The question is which of 15 crystals of space group Cm has a minimum direct gap of 2.660 eV, within 0.080 eV. The minimum direct gap is calculated for one candidate at a time with r2SCAN in VASP 6.6.1. Structural relaxation preceded the calculations and was carried out with PBEsol. The following table lists the candidates together with the mean atomic mass of each, already known.

```
candidate    mean atomic mass (u)
HfTiN2O                      54.1
MgZn3O4                      35.6
Ga4SbAsP2                    67.2
Cs3Rb5O4                     74.2
Sc2AlN3                      26.5
Mg3SnO4                      32.0
Ga3B3AsN5                    32.2
MgZnTe2                      86.2
Al2InAs3                     65.6
MgZn2CdSe4                   72.9
Ga4InSb2As3                  86.2
MgZn2CdTe4                   97.2
Al3InN4                      31.5
MgZn2CdS4                    49.5
Al3GaIn2N6                   38.7
```

The selection relies on a trend found earlier for crystals of space group Cm: a higher mean atomic mass mostly accompanies a smaller minimum direct gap.

MgZn2CdSe4 is calculated first and gives 1.876 eV.

Since the value is too low, the search moves to a lower mean atomic mass and takes MgZn2CdS4 (49.5 u), which yields 2.589 eV.

Since this crystal matches the target of 2.660 eV, the search concludes with it.